**Selecting among crystals that contain aluminium by density**

Which of the 10 crystals that contain aluminium has a density of 8.796 g/cm³? A result within 0.300 g/cm³ is accepted, and the density is obtained for each candidate separately from PET-OMat-S calculations in UPET 0.3.1.

The mean atomic mass of each candidate is already known and is listed below.

```
candidate          mean atomic mass (u)
Al2GaBN4 (Ama2)                   23.82
Al2Co4Si3Ge (Cm)                  44.66
AlNi2Sb (Pmn2_1)                  66.53
Sc7AlN8 (R-3m)                    28.36
Al4Pt3Rh (R3)                     99.51
Al3Ga4InAs8 (Pm)                  67.13
Al3Ni2Au3 (P4mm)                  98.66
Al5Sb3As2 (R3m)                   65.00
Al4NiIrRu2 (R-3m)                 70.12
YAl8Ru4 (I4/mmm)                  54.54
```

Among crystals that contain aluminium, a higher mean atomic mass has mostly been found to go with a higher density. The choice of candidates is guided accordingly.

1. The first candidate chosen is Al5Sb3As2. Its density is calculated as 3.928 g/cm³.
2. As the result is too low, Al4Pt3Rh is taken next, its mean atomic mass of 99.51 u being higher. The calculation gives 11.330 g/cm³.
3. Since the result exceeds the target, the next candidate should have a lower mean atomic mass. Al4NiIrRu2 is chosen (70.12 u), and 8.836 g/cm³ is obtained.

This result is within the tolerance of the target, so the search among the crystals is complete.